This search covers 10 films that contain zinc. We seek an electron affinity of 2.952 eV within 0.050 eV. Each candidate is calculated in turn with PBE in GPAW 26.7.0. All geometries had been optimized with r2SCAN before this work. Earlier calculations give the band gap of each candidate:

| candidate | crystal structure | film | band gap (eV) |
|---|---|---|---|
| Zn2SnO4(010) | Pbam | 9.7 Å | 1.467 |
| ZnS(001) | P4_2/mnm | 3.8 Å | 3.461 |
| ZnCdTe2(11-20) | P3m1 | 6.6 Å | 1.998 |
| ZnCd2Te3(100) | Imm2 | 4.5 Å | 2.302 |
| Zn2BeSeS2(010) | Imm2 | 16.7 Å | 2.645 |
| Zn2TeSe(11-20) | R3m | 8.3 Å | 1.752 |
| ZnCdSe2(11-20) | P3m1 | 12.4 Å | 1.487 |
| ZnCdTeSe(11-20) | R3m | 8.6 Å | 1.499 |
| MgZn2Se3(010) | Imm2 | 18.3 Å | 1.934 |
| ZnSiP2(110) | I-42d | 3.8 Å | 1.509 |

Earlier results for films that contain zinc show that a larger band gap mostly goes with a smaller electron affinity. This guides the choice.

First, ZnSiP2(110): the electron affinity is 4.318 eV. This is too high, so a crystal with a larger band gap is next: Zn2BeSeS2(010), with 2.645 eV. It gives 3.185 eV. Too high, so a crystal with a larger band gap is tried: ZnS(001), at 3.461 eV, which gives 2.979 eV. The result is close enough to 2.952 eV, so this is the crystal looked for.